At what pressure does BiPO4 (Cmcm) reach a volume per atom of 12.04 Å³, within 0.07 Å³? I addressed this with a series of PET-OMAD-S calculations in UPET. Calculations can be carried out only at the following settings: 0, 3, 6 and 12 GPa.

I began at 0 GPa and obtained 13.35 Å³.

Given that pressure lowers the volume per atom, and that the value so far was too high, the appropriate next setting was 3 GPa. At this setting I found 12.90 Å³.

The last two runs, joined by a straight line, point to about 8.7 GPa. At 6 GPa, the closest available setting, I obtained 12.56 Å³.

A linear estimate from the last two runs places the target near 10.6 GPa. I therefore ran at 12 GPa, the closest setting available, and obtained 12.02 Å³.

This lies within the tolerance around the target of 12.04 Å³, so I ended the search after four runs.